Search over pressure for a target band gap of SiO2 (P3_221)

The aim is to find the pressure at which SiO2 (P3_221) has a band gap of 6.332 eV to within 0.010 eV. Each run is a PBEsol calculation in PySCF 2.15.1. Calculations are available only at 0, 1.5, 3 and 6 GPa.

The search begins at 6 GPa, with a result of 6.495 eV.

Since the first run, at the extreme setting, came out too high, the search can only move in one direction. 3 GPa comes next and gives 6.371 eV.

A linear estimate from the last two points gives about 2.1 GPa. The closest setting available, 1.5 GPa, gives 6.303 eV.

Between the neighbouring settings 1.5 GPa and 3 GPa, the result crosses 6.332 eV, but neither setting lands within the tolerance. The nearest result is 6.303 eV, at 1.5 GPa. Interpolating linearly between the two gives about 2.1 GPa for the target.

All runs described above are listed below in the order they were made.

```json
[
  {"pressure (GPa)": 6, "band gap (eV)": 6.495},
  {"pressure (GPa)": 3, "band gap (eV)": 6.371},
  {"pressure (GPa)": 1.5, "band gap (eV)": 6.303}
]
```